This report tracks a search: we vary the biaxial strain in the (0001) plane for LiAlO2 (R-3m) until its minimum direct gap reaches 6.257 eV within 0.040 eV, calculating with PBE+D4 in CP2K 2026.2. We restrict the search to -0.75, 0, +0.75 and +1.5 %, since the setup allows runs at these settings only.

At 0 %, the first calculation yields 6.535 eV. We are above the target, but one result cannot show the direction. A second run at +0.75 % gives 6.334 eV. We move in the right direction but fall short, so the next run is at +1.5 %, further on. It yields 6.113 eV. The target of 6.257 eV lies between the results for +0.75 % and +1.5 %, two neighbouring settings, but neither result falls within the tolerance. The closest is +0.75 %, with 6.334 eV. A straight line between the two results reaches the target at about +1.01 %.